### MgGaAu (P-62m): the biaxial strain in the (11-20) plane that gives a chosen in-plane stress

For MgGaAu (P-62m), the biaxial strain in the (11-20) plane is sought at which the in-plane stress equals −2.552 GPa to within 0.300 GPa. The runs use r2SCAN in VASP 6.6.1. Calculations can be done at -2, -1, +1 and +2 % and at no other setting.

The search begins at +1 %, with a result of 1.452 GPa.

It is known that more stretching needs more tensile stress. With the current value too high, the search continues at −1 %, which yields −1.333 GPa.

By a linear estimate from the last two runs, the target lies at about −1.9 %. The next run is at −2 %, the nearest available setting, and gives −2.624 GPa.

This agrees with −2.552 GPa to within the tolerance, and the search is complete.

The following table gives each of these runs in order of execution.

| strain (%) | in-plane stress (GPa) |
|---|---|
| 1 | 1.452 |
| −1 | −1.333 |
| −2 | −2.624 |